# Finding a target band gap among crystals of space group I-42m

We search 10 crystals of space group I-42m for a band gap of 0.41 eV, within 0.06 eV. Each candidate is calculated in turn with PBEsol in SIESTA 5.4.2. The following table lists the mean nearest-neighbour distance of the candidates. All values come from earlier calculations.

| candidate | mean nearest-neighbour distance (Å) |
|---|---|
| InCd2CuS4 | 2.3819 |
| GaInAg2S4 | 2.3879 |
| Ag3AsSe4 | 2.5160 |
| Zn2InCuS4 | 2.3262 |
| Hf3NbO8 | 2.0468 |
| Ga4CN2O | 1.9599 |
| KLaZr2O6 | 2.1920 |
| Ga4GeSb2Se | 2.5303 |
| Ga2CdPbAs4 | 2.5351 |
| La4Cu2AgHgSb8 | 2.9907 |

In earlier results for crystals of space group I-42m, the mean nearest-neighbour distance and the band gap mostly move in opposite directions. A larger mean nearest-neighbour distance thus points to a smaller band gap. This guides the choice.

For La4Cu2AgHgSb8, the first candidate, the band gap is 0.00 eV. The result is too low. We turn to a smaller mean nearest-neighbour distance and choose Ga2CdPbAs4 (2.5351 Å). It yields 0.00 eV. Since the result is too low, GaInAg2S4 comes next. Its mean nearest-neighbour distance of 2.3879 Å is smaller. The calculation gives 0.43 eV. The crystal matches the target within the tolerance. The search ends.